Tuning the strain normal to the plane of LiCrRu2 (Heusler) by biaxial strain in the (001) plane

For LiCrRu2 (Heusler), we seek the biaxial strain in the (001) plane giving a strain normal to the plane of 0.54 %, with a tolerance of 0.10 %, from PBE calculations carried out in VASP. Calculations are available only at -1, -0.5, +0.5 and +1 %.

A first run at +0.5 % returns −0.54 %.

It is known that a crystal that is stretched in a plane usually gets thinner across it. As the result was too low, the search moved to −0.5 % and obtained 0.56 %. This result lies within the tolerance, which ends the search after two runs.